Controlling the mean nearest-neighbour distance of WN (WC type) with the share of W replaced by Ta

Our aim is a mean nearest-neighbour distance of 2.1988 Å for WN (WC type), within 0.0020 Å, by choosing the share of W replaced by Ta. We find the right setting through PBEsol calculations done with VASP. Only the following settings can be computed: 0, 33.3, 66.7 and 100 %.

The first run, at 66.7 %, gives 2.2030 Å. That lies above the target. To see which direction helps, we add a run at 0 %, and obtain 2.1848 Å. Since the target falls between the values at 0 % and 66.7 %, the next run is at 33.3 %, between these two settings. We obtain 2.1921 Å. The search ends without a matching setting. The settings 33.3 % and 66.7 % are neighbours, and the target of 2.1988 Å lies between their results, but neither result falls within the tolerance. The closer of the two is 66.7 %, with 2.2030 Å. A straight line between the two results would reach the target at about 54 %.

To close, the runs are set out below in the sequence in which they were done.

| share replaced (%) | mean nearest-neighbour distance (Å) |
|---|---|
| 66.7 | 2.2030 |
| 0 | 2.1848 |
| 33.3 | 2.1921 |